**Screening crystals of four elements for a crystal with a given volume per atom**

This section identifies a crystal among 14 crystals of four elements whose volume per atom equals 11.709 Å³ within 0.300 Å³. Each candidate is calculated in turn with PBEsol in VASP. The candidates and their known mean atomic mass are as follows.

| candidate | mean atomic mass (u) |
|---|---|
| CuSbS2O8 (Pm) | 31.45 |
| MnInNiAu (P4/nmm) | 106.36 |
| Sc2TiSbO6 (R3) | 35.55 |
| BaZr2PbO6 (Pm) | 62.30 |
| ZrWMo4N6 (P3m1) | 61.91 |
| BaSnP2O8 (C2/m) | 37.16 |
| Ni3PtTe3Se (P3m1) | 104.12 |
| LiGaHg2Te4 (I-4) | 123.53 |
| InPOF5 (C2/m) | 32.10 |
| Ni6Ag2BiSb (Pmm2) | 89.86 |
| AlGa4InN6 (Cm) | 42.06 |
| ZrIn3CN3 (Pm-3m) | 61.21 |
| ZrVCN (R3m) | 42.05 |
| AlInCd2O5 (P6_3/mmc) | 49.62 |

Among crystals of four elements, earlier results indicate that the mean atomic mass and the volume per atom mostly rise together, with a higher mean atomic mass pointing to a larger volume per atom. This guides the search.

1. The search begins with BaZr2PbO6, which yields 14.631 Å³.
2. To bring the value down, we move to AlGa4InN6, which has a lower mean atomic mass (42.06 u). Its result is 11.843 Å³.

This crystal fulfils the criterion, which concludes the search.